**Selecting a crystal from crystals of space group Imm2 by its transverse speed of sound**

To find which of 9 crystals of space group Imm2 reaches a transverse speed of sound of 2.19 km/s within 0.07 km/s, the candidates are calculated in turn with MACE-MPA-0 in MACE.

Previous calculations have determined the mean nearest-neighbour distance of each candidate. These values are collected in the table below.

| candidate | mean nearest-neighbour distance (Å) |
|---|---|
| CoNi3Rh | 2.47 |
| AlGaInP3 | 2.43 |
| Al3CoNi | 2.40 |
| CoCu3Ag | 2.54 |
| Fe3CoB4 | 1.95 |
| SiSn | 2.55 |
| MgZn2Se3 | 2.51 |
| LiLaRu2O6 | 2.06 |
| TaVP2 | 2.42 |

The choice of candidates is guided by earlier results for crystals of space group Imm2: there, a larger mean nearest-neighbour distance mostly comes with a lower transverse speed of sound.

For the first candidate, CoNi3Rh, the calculation gives 3.27 km/s.

To bring the value down, the next candidate should have a larger mean nearest-neighbour distance. The choice is SiSn, at 2.55 Å, which gives 2.08 km/s.

By a straight line through the two latest results, the target lies near a mean nearest-neighbour distance of 2.54 Å. So next is CoCu3Ag, at 2.54 Å: 2.23 km/s.

The search is complete after three runs, because this crystal matches the target within the tolerance.